Which of the 12 germanium-doped crystals has a maximum gap near the Fermi level of 4.9 eV, within 0.2 eV, is found by calculating candidates in turn with PBE in VASP 6.6.1. The table gives the distance to the site's neighbours of the candidates, taken from earlier calculations.

```json
[
  {"candidate": "Al7As4P3", "crystal structure": "C2", "defect": "Ge-doped, cell of 28 atoms", "mean distance to neighbours (Å)": 2.52},
  {"candidate": "Al2GaInN4", "crystal structure": "I-4", "defect": "Ge-doped, cell of 32 atoms", "mean distance to neighbours (Å)": 1.93},
  {"candidate": "YAl4GaN6", "crystal structure": "Cm", "defect": "Ge-doped, cell of 24 atoms", "mean distance to neighbours (Å)": 2.08},
  {"candidate": "AlTlF4", "crystal structure": "I4/mcm", "defect": "Ge-doped, cell of 24 atoms", "mean distance to neighbours (Å)": 2.00},
  {"candidate": "Al2SbAs", "crystal structure": "P3m1", "defect": "Ge-doped, cell of 36 atoms", "mean distance to neighbours (Å)": 2.47},
  {"candidate": "SiO2", "crystal structure": "P6_322", "defect": "Ge-doped, cell of 36 atoms", "mean distance to neighbours (Å)": 1.74},
  {"candidate": "Al4AsP3", "crystal structure": "P-4m2", "defect": "Ge-doped, +1.5% biaxial strain in the (001) plane, cell of 32 atoms", "mean distance to neighbours (Å)": 2.50},
  {"candidate": "LiPF6", "crystal structure": "R-3", "defect": "Ge-doped, +3% biaxial strain in the (0001) plane, cell of 32 atoms", "mean distance to neighbours (Å)": 1.82},
  {"candidate": "Al3Ga2InN6", "crystal structure": "Cm", "defect": "Ge-doped, cell of 36 atoms", "mean distance to neighbours (Å)": 1.92},
  {"candidate": "MgSiO3", "crystal structure": "Imm2", "defect": "Ge-doped, cell of 30 atoms", "mean distance to neighbours (Å)": 1.90},
  {"candidate": "ScAlN2", "crystal structure": "Cm", "defect": "Ge-doped, cell of 36 atoms", "mean distance to neighbours (Å)": 1.87},
  {"candidate": "ScGaInN3", "crystal structure": "P3m1", "defect": "Ge-doped, cell of 24 atoms", "mean distance to neighbours (Å)": 1.98}
]
```

Earlier results for germanium-doped crystals show that those with a larger distance to the site's neighbours mostly have a smaller maximum gap near the Fermi level. This guides the choice of the next candidate.

Ge-doped AlTlF4 is calculated first and gives 2.5 eV.

Since the value is below the target, we move to a smaller distance to the site's neighbours and take Ge-doped SiO2, whose distance to the site's neighbours is 1.74 Å. The result is 5.0 eV.

This is the crystal that was looked for. The search took two runs.